Search over share of Ge replaced by Sn for a target lattice parameter a in SiGeP2 (single layer)

Calculations with PBEsol in the unnamed plane-wave code are used to find the share of Ge replaced by Sn at which the lattice parameter a of SiGeP2 (single layer) equals 3.60 Å to within 0.01 Å. The search is confined to 0, 33.3, 66.7, 83.3 and 100 %, since runs are possible at these settings only.

The initial calculation is made at 66.7 % and returns 3.63 Å. Above target. A run at 33.3 % is added to determine the direction and returns 3.60 Å. That meets the target of 3.60 Å within the set tolerance, so no further runs are needed.